## Search over biaxial strain in the (0001) plane for a target in-plane stress in Pt5Te3Se6S (P3m1)

The aim is to find the biaxial strain in the (0001) plane for which Pt5Te3Se6S (P3m1) has an in-plane stress of 1.23 GPa, with a tolerance of 0.20 GPa. Each run is a calculation with rev-vdW-DF2 in VASP 6.6.1. Calculations are available only at the following settings: -1, -0.5, +0.5 and +1 %.

A first calculation at -0.5 % yields -0.82 GPa. Given that the value is too low and that more stretching needs more tensile stress, the appropriate next setting is +1 %. It yields 1.61 GPa. Since the results at -0.5 % and +1 % bracket the target, we try +0.5 %, which lies between them, and get 0.80 GPa. No setting reaches the target. The neighbouring settings +0.5 % and +1 % give results on either side of 1.23 GPa, but neither is within the tolerance. The closer one is +1 %, with 1.61 GPa. A straight line between the two results reaches 1.23 GPa at about +0.77 %.